Among 11 crystals that contain arsenic, one with an effective electron mass of 0.171 mₑ within 0.010 mₑ is sought. LAK calculations in VASP, one candidate at a time. Known minimum direct gaps of the candidates, taken from earlier calculations, are listed below.

\begin{tabular}{lrr}
\hline
candidate & structure & minimum direct gap (eV) \\
\hline
AlIn3As4 & Pm & 0.73 \\
CsZnAs & P-6m2 & 0.81 \\
GaAlAs2 & P3m1 & 1.61 \\
GaInAsP & P-4m2 & 1.02 \\
Al2InAs3 & P3m1 & 1.55 \\
Al6AsN5 & P31m & 3.79 \\
In4As3P & Cm & 0.50 \\
GaAlAs2 & P-4m2 & 1.72 \\
AlGaInAs3 & P3m1 & 0.79 \\
Al2InAsP2 & P3m1 & 1.86 \\
GaAs & zinc blende & 1.02 \\
\hline
\end{tabular}

The search is guided by earlier results for crystals that contain arsenic: where the minimum direct gap is larger, the effective electron mass is mostly larger as well.

1. For AlIn3As4, the first candidate, effective electron mass is 0.057 mₑ.
2. Since the result falls short, the next pick has a larger minimum direct gap: GaAlAs2 (P-4m2) at 1.72 eV, yielding 0.171 mₑ.

Close enough to 0.171 mₑ, so this is the crystal sought.